The question was which of 11 crystals with the cubic perovskite structure reaches a mean nearest-neighbour distance of 2.303 Å within 0.020 Å, and we answered it by calculating one candidate at a time with CHGNet 0.3.0+D3(BJ) in the chgnet package.

The candidates and their known mean atomic mass are as follows.

\begin{tabular}{lr}
\hline
candidate & mean atomic mass (u) \\
\hline
CsPbF3 & 79.42 \\
RbMnF3 & 39.48 \\
KNiF3 & 30.96 \\
CaSiO3 & 23.23 \\
BaSnO3 & 60.81 \\
RbCdF3 & 50.97 \\
LaAlO3 & 42.78 \\
CsCdF3 & 60.46 \\
KCdF3 & 41.70 \\
CsPbBr3 & 115.96 \\
BaZrO3 & 55.31 \\
\hline
\end{tabular}

For crystals with the cubic perovskite structure, earlier results show a larger mean nearest-neighbour distance mostly where the mean atomic mass is higher, so this trend guides the search.

Starting with KNiF3, we obtain 2.181 Å.

The value is below the target, and the next candidate therefore has a higher mean atomic mass. For RbMnF3, with 39.48 u, the result is 2.314 Å.

The target, 2.303 Å, is thus matched within the tolerance, and the search ends with this crystal after two runs.